## Tuning the density of Fe3Ni (C2/m) by biaxial strain in the (001) plane

The aim is to find the biaxial strain in the (001) plane at which Fe3Ni (C2/m) has a density of 8.816 g/cm³, to within 0.010 g/cm³. Calculations were carried out with PBEsol in VASP. Only the following settings can be computed: -1.6, -0.8, 0 and +0.8 %.

At 0 %, the initial calculation yields 8.653 g/cm³. So far the value is too low. It is known that stretching a crystal usually lowers its density. The search therefore continues with -1.6 %, and the result is 8.812 g/cm³. This result is close enough to the target, within the stated tolerance, and the search ends at this point.